At which strain along [001] under uniaxial stress does Mg2Pb (antifluorite) have a transverse strain of 0.8 %, within 0.1 %? Calculations with PET-OMat-S in UPET provide the answer. We cannot choose the setting freely, because runs are possible only at -3, -1.5, +1.5 and +3 %.

Our first run is at +3 %. It gives −0.9 %.

As a crystal that is stretched in one direction usually shrinks across it, and the present value is too low, the search moves towards −1.5 %. With this setting we obtain 0.4 %.

The linear estimate from the last two runs is about −2.9 %. The nearest available setting is −3 %, and there the value is 0.8 %.

Since this lies within the tolerance, no further runs are needed. In total the search took three runs.

Each run mentioned above appears in the table that follows, in the sequence in which it was carried out.

| strain (%) | transverse strain (%) |
|---|---|
| 3 | −0.9 |
| −1.5 | 0.4 |
| −3 | 0.8 |